### Selecting the pressure for a given change in volume per atom in Ba2CuTe3 (P-6)

This section seeks the pressure for which Ba2CuTe3 (P-6) attains a change in volume per atom of −18.326 %, allowing a deviation of 2.000 %. The change in volume per atom is calculated with PBEsol using VASP. Runs were possible at 2, 4, 6 and 8 GPa only, and the discussion below is confined to these settings.

The first calculation, at 8 GPa, gives −27.977 %.
The value obtained at the extreme setting used first is too low. This leaves only the settings on one side to be examined, beginning with 4 GPa, for which the calculation gives −13.594 %.
A linear estimate based on the last two runs places the target near 5.3 GPa. The closest setting that can be used is 6 GPa, and there the result is −25.083 %.
Although the target of −18.326 % falls between the results obtained for 4 GPa and 6 GPa, which are neighbouring settings, neither result lies within the tolerance. Of the two, 4 GPa comes closest, giving −13.594 %. A straight line drawn between the two results would meet the target at roughly 4.8 GPa.